### Target volume per atom of CaF2 (fluorite): search over the share of Ca replaced by Mg

We search for the share of Ca replaced by Mg that gives CaF2 (fluorite) a volume per atom of 11.5 Å³ within 0.2 Å³. The volume per atom is calculated with vdW-DF-cx in SIESTA. Only the settings 0, 25, 50, 75 and 100 % are available for calculation.

The search starts at 100 %, which gives 10.4 Å³. A value that is too low at the end of the range leaves only one direction open. This was the case for the first run. The next run used 75 %. The calculation gave 11.2 Å³. The last step went the right way but not far enough. The next run, further on at 50 %, gives 12.0 Å³. No available setting meets the target of 11.5 Å³ within the tolerance. The target falls between the results for 50 % and 75 %, which are adjacent settings. Of these two, 75 % comes closest, with 11.2 Å³. Linear interpolation places the target at about 66 %.

All runs described above are collected in the following table in chronological order.

```
share replaced (%),volume per atom (Å³)
100,10.4
75,11.2
50,12.0
```